This search looks among 13 crystals with the zinc-blende structure for one whose lattice parameter a is 5.616 Å within 0.060 Å, calculating candidates one by one with LDA in Quantum ESPRESSO.

Each candidate's mean atomic mass, already known, appears in the table below.

```
candidate  mean atomic mass (u)
CuBr                      71.72
GaN                       41.87
GaSi                      48.90
NaF                       20.99
SnP                       74.84
CdSe                      95.69
HgSe                     139.78
BN                        12.41
MoC                       53.98
ZrS                       61.64
ZnSe                      72.18
ZnO                       40.69
InSi                      71.45
```

Previous results for crystals with the zinc-blende structure suggest that their lattice parameter a mostly rises with the mean atomic mass, being larger where the mean atomic mass is higher. This relation guided which candidates were tried.

Starting with BN, the calculated lattice parameter a is 3.581 Å. To raise the result, we choose a crystal with a higher mean atomic mass, CdSe at 95.69 u, which gives 6.016 Å. Following a linear estimate of about 82.01 u for the mean atomic mass, we choose SnP, the closest remaining candidate at 74.84 u, and obtain 6.064 Å. With SnP, the result moves away from the target despite the rule of thumb, so the mean atomic mass is not the only factor. The search goes on. Since the result lies above the target, we turn to a crystal with a lower mean atomic mass, namely MoC (53.98 u), which yields 4.619 Å. A linear estimate from the last two results places the target near a mean atomic mass of 68.37 u, so we take InSi, the closest remaining candidate at 71.45 u, which yields 5.946 Å. To bring the result down, we choose a crystal with a lower mean atomic mass, ZrS at 61.64 u, which gives 5.642 Å. That places it within the tolerance, and the search concludes after six runs.